Among 9 crystals that contain zirconium, one was sought whose band gap came to 0.76 eV, to within 0.10 eV. The candidates were calculated one by one with PBEsol, using VASP. The mean nearest-neighbour distance of each candidate was known from earlier calculations and is listed in the following table.

\begin{tabular}{lrr}
\hline
candidate & structure & mean nearest-neighbour distance (Å) \\
\hline
ZrC & rock salt & 2.3358 \\
Zr3HfTi2N6 & P-3m1 & 2.1946 \\
MgZrInIr & F-43m & 2.8399 \\
Sr2ZrHfO6 & Pmm2 & 2.1662 \\
Zr3HfO8 & C2/c & 2.0667 \\
Zr2Hf2WC5 & R-3m & 2.2691 \\
ZrPt & CsCl type & 2.8701 \\
ZrNiSn & half-Heusler & 2.6284 \\
Zr2HfTiSO7 & C2 & 2.0326 \\
\hline
\end{tabular}

In choosing among the candidates, use was made of earlier results for crystals that contain zirconium: those with a larger mean nearest-neighbour distance had mostly shown a smaller band gap. The first candidate was Zr3HfO8, whose band gap came out at 4.08 eV. Too high a value led to MgZrInIr, whose mean nearest-neighbour distance of 2.8399 Å was larger. The calculation gave 0.76 eV. With this, the crystal in question had been found, and the search concluded.